Target: a maximum zone-centre phonon frequency without LO shift of 654.4 cm⁻¹, within 10.0 cm⁻¹. The candidates are 11 crystals that contain barium. We run MACE-MPA-0 calculations in MACE 0.3.16, one crystal after another. The volume per atom of every candidate is already known from earlier calculations. Here they are.

```
candidate             volume per atom (Å³)
BaCaHf2O6 (Fm-3m)                   14.337
Ba3Tl2O6 (I4/mmm)                   19.176
BaSrScSbO6 (R3)                     13.907
BaZrIr6Si4 (P6/mmm)                 16.748
Ba3HfTi2O9 (P4mm)                   13.767
Ba2FeSnO6 (P4/mmm)                  13.898
BaSrCaMgGe2O8 (P3m1)                14.049
BaCaSO (Cmcm)                       23.810
BaZrSnPbO6 (Pmmm)                   14.746
Ba2SrZrTi2O9 (Cmmm)                 13.616
BaCa2PbS (P4/mmm)                   36.026
```

In earlier results for crystals that contain barium, candidates whose volume per atom is larger mostly have a maximum zone-centre phonon frequency without LO shift that is lower. We rely on this when choosing.

The search begins with BaSrCaMgGe2O8, which gives 793.9 cm⁻¹. Since the value is too high, we look for a larger volume per atom. BaZrIr6Si4 has 16.748 Å³. It gives 454.9 cm⁻¹. A straight line through the last two points hits the target near a volume per atom of 15.160 Å³. The best remaining match is BaZrSnPbO6, at 14.746 Å³. Its result is 715.9 cm⁻¹. Result: no match found. The search rule and the data so far put the volume per atom of the wanted crystal between 14.746 Å³ and 16.748 Å³. Every remaining candidate falls outside that range. Closest result: BaZrSnPbO6, 715.9 cm⁻¹.